For Zn2SiSnO6 (R3), we look for the biaxial strain in the (11-20) plane at which the mean nearest-neighbour distance comes to 1.8695 Å, allowing 0.0009 Å either way. We use PBEsol in VASP for each calculation. For this question, the runs are limited to 0, +1.2, +2.4 and +3.6 %. Other settings cannot be computed here.

At 0 %, the first calculation gives 1.8667 Å. Our result is too low, so we need to move the setting. We know that stretching a crystal usually moves its atoms apart. That points us to +2.4 %, which gives 1.8756 Å. With a straight line through the two latest results, we expect the target near +0.8 %. The nearest setting we have is +1.2 %, and there we get 1.8711 Å. So the search ends without a match. The target, 1.8695 Å, lies between the results of the neighbouring settings 0 % and +1.2 %, and neither is close enough. Of the two, +1.2 % comes closest with 1.8711 Å. If we join the two results with a straight line, it crosses the target at about +0.8 %.

Here are all the runs from this walkthrough, shown in the order we ran them.

```
strain (%)  mean nearest-neighbour distance (Å)
0                                        1.8667
2.4                                      1.8756
1.2                                      1.8711
```